### Tuning the isotopically pure lattice thermal conductivity at 300 K of SiC (P6_3mc) by biaxial strain in the (11-20) plane

To establish the biaxial strain in the (11-20) plane at which the isotopically pure lattice thermal conductivity at 300 K of SiC (P6_3mc) equaled 401.7 W/(m K) to within 6.0 W/(m K), a series of PET-OMAD-S+D3(BJ) calculations was run in UPET. Only the settings 0, +0.8, +1.6 and +2.4 % were available for the calculations.

The starting point was 0 %, with a result of 469.6 W/(m K). With the first result too high at an end of the available range, all remaining candidates lay on a single side. +1.6 % was tried next and gave 401.3 W/(m K). This met the target of 401.7 W/(m K) within the tolerance, completing the search after two runs.